TiMo3N4 (P-6m2): volume per atom against biaxial strain in the (0001) plane

Aim: find the biaxial strain in the (0001) plane at which TiMo3N4 (P-6m2) has a volume per atom of 10.22 Å³ (tolerance 0.02 Å³). Method: PBE, run in VASP 6.6.1. Only -0.75, 0, +0.75 and +1.5 % can be run, and nothing else is available.

Starting at 0 % gives 10.01 Å³. As the value is too low and stretching a crystal usually gives it more volume, the search moves to +0.75 %. This gives 10.12 Å³. From a linear estimate the target lies at about +1.43 %. The run at +1.5 %, as near as is available, gives 10.23 Å³. Inside the tolerance, so search finished. Total: three runs.